The aim is to identify, among 13 crystals that contain gallium, a crystal with a bulk modulus of 134 GPa within 6 GPa, calculating the bulk modulus of one candidate after another with PET-OMat-S in UPET.

Values of the volume per atom from earlier calculations are available for all candidates and are shown below.

| candidate | volume per atom (Å³) |
|---|---|
| Ga3Ni9C (P4/mmm) | 11.197 |
| AlGa2As2N (Pm) | 18.743 |
| Ga2HgS4 (I-4) | 23.709 |
| Sc2AlGaO6 (R3) | 10.649 |
| GaInAg2Te4 (Aem2) | 33.622 |
| Ga5Sb2P3 (R3m) | 24.387 |
| LaAlGa (P-6m2) | 24.652 |
| GaIn4Sb3P2 (R3m) | 31.013 |
| Li2AlGaTe4 (I-4) | 30.723 |
| Ga3In4N7 (R3m) | 14.228 |
| Al2Ga3In5As10 (Pm) | 26.560 |
| Al3GaAu2 (Pmmm) | 19.429 |
| VGaPb2O6 (P4/mmm) | 12.188 |

Within crystals that contain gallium, previous results suggest that a larger volume per atom usually comes with a lower bulk modulus, so the volume per atom serves as a guide.

The crystal VGaPb2O6 comes first, and its bulk modulus turns out to be 152 GPa. To bring the result down, a crystal with a larger volume per atom is needed, and AlGa2As2N, with a volume per atom of 18.743 Å³, gives 81 GPa. A straight line through the last two results puts the target at a volume per atom of about 13.850 Å³. Of the candidates left, Ga3In4N7 comes nearest, at 14.228 Å³, and gives 133 GPa. The target of 134 GPa is met by Ga3In4N7, at 133 GPa, after three runs in total.